For 12 films with (10-10) faces, an electron affinity of 3.26 eV is sought, within 0.10 eV. One candidate at a time is calculated, using HSE06 in VASP. Relaxation of the structures was done beforehand, with PBEsol.

The band gap of each candidate is known from earlier calculations. The values are listed below.

| candidate | crystal structure | film | band gap (eV) |
|---|---|---|---|
| InN(10-10) | wurtzite | 9.2 Å | 1.027 |
| Sn3N4(10-10) | P6_3/m | 7.6 Å | 0.417 |
| Li3P(10-10) | P6_3/mmc | 14.6 Å | 0.848 |
| InAs(10-10) | wurtzite | 14.9 Å | 1.048 |
| Sc5AlN6(10-10) | P31m | 5.4 Å | 1.782 |
| MgSn2Br6(10-10) | P-31m | 12.3 Å | 2.892 |
| SiC(10-10) | P6_3mc | 8.0 Å, H-capped | 3.775 |
| InSb(10-10) | wurtzite | 12.0 Å | 1.198 |
| Al2S3(10-10) | R-3c | 3.5 Å | 4.080 |
| GaInO3(10-10) | P6_3/mmc | 11.5 Å | 2.528 |
| ZnBe3Cd2Te3Se3(10-10) | P31m | 6.1 Å | 2.923 |
| Zn3TeS2(10-10) | – | 10 Å, Te at the surface | 1.772 |

The choice is guided by earlier results for films with (10-10) faces. In these, a larger band gap mostly went with a smaller electron affinity.

For Sn3N4(10-10), taken first, an electron affinity of 6.01 eV is found. Too high a value is found. Next comes ZnBe3Cd2Te3Se3(10-10), whose band gap is larger, at 2.923 eV. The result is 3.22 eV. The target of 3.26 eV is met by this crystal. The search stops here.